At which biaxial strain in the (010) plane does the band gap of InSe (C2/m) reach 0.43 eV, within 0.01 eV? We answer this with PBE+D3(BJ) calculations in VASP. The settings available for the runs are 0, +0.75, +1.5 and +2.25 %, and no others.

The search opens with a run at 0 %, which gives 0.54 eV. The value from the first run, made at the extreme setting, is too high. With only one direction left, we take +0.75 % next. The result is 0.50 eV.

A linear estimate based on the last two runs gives +2.06 %. Next is +2.25 %, the closest available setting, with a result of 0.43 eV. This meets the target of 0.43 eV within the tolerance. The search is complete.